### Search for a target Debye temperature among crystals of space group P312

Among 13 crystals of space group P312, one with a Debye temperature of 318.6 K within 8.0 K is sought. Each candidate is calculated separately using SevenNet-0 in SevenNet 0.13.0. The following table gives the known mean atomic mass of every candidate.

| candidate | mean atomic mass (u) |
|---|---|
| SrMoSnO6 | 44.25 |
| SrMnTeO6 | 40.68 |
| BaTaSbO6 | 59.56 |
| ScInCu2O4 | 43.86 |
| Ta6CN2 | 125.08 |
| SrHf2Si6PbO18 | 39.58 |
| PbSbAsO6 | 55.54 |
| ScAlCu2O4 | 32.88 |
| MoSnPbO6 | 57.54 |
| V6CN2 | 38.41 |
| CaMoSnO6 | 38.97 |
| Nb6CN2 | 66.38 |
| KAuSeO6 | 45.67 |

The choice was guided by earlier results for crystals of space group P312, in which a higher mean atomic mass mostly comes with a lower Debye temperature.

For the first candidate, SrHf2Si6PbO18, the result is 434.5 K.

Because the result is too high, Nb6CN2 is calculated next, as its mean atomic mass of 66.38 u is higher. It gives 414.9 K.

The result is too high, so a crystal with a higher mean atomic mass is chosen next: Ta6CN2, with 125.08 u. It gives 321.3 K.

This crystal is therefore the one that was looked for.